**Tuning the lattice parameter a of Nb (bcc) by share of Nb replaced by Ta**

The question addressed here is at which share of Nb replaced by Ta the lattice parameter a of Nb (bcc) comes to 3.308 Å within 0.001 Å. Calculations with PBE in VASP 6.6.1 provide the answer. Calculations are available only at the settings 0, 25, 50, 75 and 100 %.

The search begins at 25 %, where the result is 3.311 Å.
The result lies above the target. Since one run alone does not indicate the direction, a second run follows at 75 %, giving 3.316 Å.
Reversing the direction of the last step, the next run at 0 % gives 3.308 Å.
With the result inside the tolerance, the search is complete after three runs.